**A target formation energy among crystals of space group P4/mmm that contain chlorine**

We're looking through 8 crystals of space group P4/mmm that contain chlorine for a formation energy of -0.3025 eV/atom, with a tolerance of 0.0100 eV/atom. The formation energy of each candidate is calculated with PBE+D3(BJ) in VASP 6.6.1 as we go. From earlier calculations we already know the mean nearest-neighbour distance of each candidate:

<table>
<tr><th>candidate</th><th>mean nearest-neighbour distance (Å)</th></tr>
<tr><td>Na2CaH2Cl2</td><td>2.5145</td></tr>
<tr><td>Cs2CaH2Cl2</td><td>2.7512</td></tr>
<tr><td>CsPbI2Cl</td><td>3.2372</td></tr>
<tr><td>CuCl2</td><td>2.2468</td></tr>
<tr><td>K2CaH2Cl2</td><td>2.6211</td></tr>
<tr><td>Rb2CaH2Cl2</td><td>2.6771</td></tr>
<tr><td>CsPbICl2</td><td>3.1354</td></tr>
<tr><td>CsPbBr2Cl</td><td>3.1403</td></tr>
</table>

Earlier results for crystals of space group P4/mmm that contain chlorine show that those with a larger mean nearest-neighbour distance mostly have a lower formation energy, so we use that to choose.

The first candidate is CsPbI2Cl, and it gives -1.3816 eV/atom.

This undershoots. The search turns to CuCl2, whose mean nearest-neighbour distance is smaller at 2.2468 Å. The result is -0.3076 eV/atom.

So this is the crystal we were looking for.